## A screen of point defects in crystals that contain oxygen for a target change in volume per atom

The question is which of 11 point defects in crystals that contain oxygen has a change in volume per atom of 2.2 %, within 0.2 %. The change in volume per atom is calculated for one candidate at a time with r2SCAN in the unnamed code. The table below lists one value per candidate. That value is the distance to the site's neighbours, taken from earlier calculations.

<table>
<tr><th>candidate</th><th>crystal structure</th><th>defect</th><th>mean distance to neighbours (Å)</th></tr>
<tr><td>LiTaO3</td><td>R3c</td><td>Au-doped, cell of 70 atoms</td><td>2.00</td></tr>
<tr><td>PbTiO3</td><td>P4mm</td><td>Si-doped, cell of 30 atoms</td><td>2.42</td></tr>
<tr><td>ZnGeO3</td><td>R3c</td><td>S-doped, cell of 40 atoms</td><td>2.19</td></tr>
<tr><td>W3MoO12</td><td>P4</td><td>V-doped, cell of 32 atoms</td><td>1.81</td></tr>
<tr><td>CaSeO4</td><td>I4_1/a</td><td>F-doped, cell of 24 atoms</td><td>2.21</td></tr>
<tr><td>Na2MgC2O6</td><td>R-3</td><td>N-doped, cell of 44 atoms</td><td>1.31</td></tr>
<tr><td>Ba2LaNbO6</td><td>C2/m</td><td>P-doped, cell of 40 atoms</td><td>2.54</td></tr>
<tr><td>Mg2ZrO4</td><td>I-42d</td><td>12.5% N</td><td>2.05</td></tr>
<tr><td>Ba2LaTaO6</td><td>R-3</td><td>P-doped, cell of 30 atoms</td><td>2.58</td></tr>
<tr><td>In2Ge2O7</td><td>C2/m</td><td>10% Si</td><td>1.63</td></tr>
<tr><td>In2O3</td><td>R3m</td><td>Ce-doped, cell of 35 atoms</td><td>2.18</td></tr>
</table>

Among point defects in crystals that contain oxygen, a larger distance to the site's neighbours mostly goes with a larger change in volume per atom. This rule comes from earlier results. It is used to pick the next candidate.

Candidate one is P-doped Ba2LaNbO6. The calculated value is 3.3 %. The target is lower. Hence Si-doped PbTiO3 is tried, whose distance to the site's neighbours is smaller at 2.42 Å. Its value is 7.6 %. The calculation for Si-doped PbTiO3 did not bring the target closer. Clearly the distance to the site's neighbours does not decide alone. The search continues. We need a lower result, which points to a smaller distance to the site's neighbours. N-doped Na2MgC2O6, with 1.31 Å, gives 0.8 %. If the last two results are joined by a straight line, the target corresponds to a distance to the site's neighbours of roughly 1.54 Å. Among those not yet calculated, In2Ge2O7 with 10% Si (1.63 Å) is nearest, and the result is −1.0 %. The step to In2Ge2O7 with 10% Si went the wrong way. The rule of thumb does not always hold. The distance to the site's neighbours is one factor among others. A result that is too low calls for a larger distance to the site's neighbours. The candidate Ce-doped In2O3 has 2.18 Å. It yields 2.3 %. This crystal meets the target of 2.2 %. The search ends here.